Among 11 crystals of space group C2/m that contain nickel, we look for a mean nearest-neighbour distance of 2.458 Å, within 0.030 Å. Calculations with PET-OMat-S in UPET 0.3.1 handle one candidate at a time.

The mean atomic mass of each candidate is known in advance, as the table shows:

```json
[
  {"candidate": "FeNi4", "mean atomic mass (u)": 58},
  {"candidate": "FeNi3", "mean atomic mass (u)": 58},
  {"candidate": "Nb2NiSnO8", "mean atomic mass (u)": 41},
  {"candidate": "Fe3Ni2Pt", "mean atomic mass (u)": 80},
  {"candidate": "Ta2NiSnO8", "mean atomic mass (u)": 56},
  {"candidate": "Na4Cr2NiPdF14", "mean atomic mass (u)": 29},
  {"candidate": "Ta4Co7Ni", "mean atomic mass (u)": 100},
  {"candidate": "Ni2Pt2W", "mean atomic mass (u)": 138},
  {"candidate": "BaNi2As2", "mean atomic mass (u)": 81},
  {"candidate": "V2NiSnO8", "mean atomic mass (u)": 34},
  {"candidate": "Ni5Pd2", "mean atomic mass (u)": 72}
]
```

In earlier results for crystals of space group C2/m that contain nickel, those with a higher mean atomic mass mostly had a larger mean nearest-neighbour distance. This rule shapes which candidate comes next.

The first candidate is Ta2NiSnO8. Its mean nearest-neighbour distance comes out at 1.887 Å. This is below the target. A candidate with a higher mean atomic mass should help, and Ta4Co7Ni has one, at 100 u. Its result is 2.507 Å. That is too high, so the next candidate should have a lower mean atomic mass. The choice is BaNi2As2, whose mean atomic mass is 81 u. It gives 2.560 Å. With BaNi2As2, the value went the wrong way. The mean atomic mass clearly does not tell the whole story. We continue. Since the value is above the target, Ni5Pd2 follows, with its lower mean atomic mass of 72 u. It gives 2.551 Å. The result is too high. The next pick is FeNi4, with a lower mean atomic mass of 58 u. It returns 2.478 Å. This crystal is the one the search was looking for.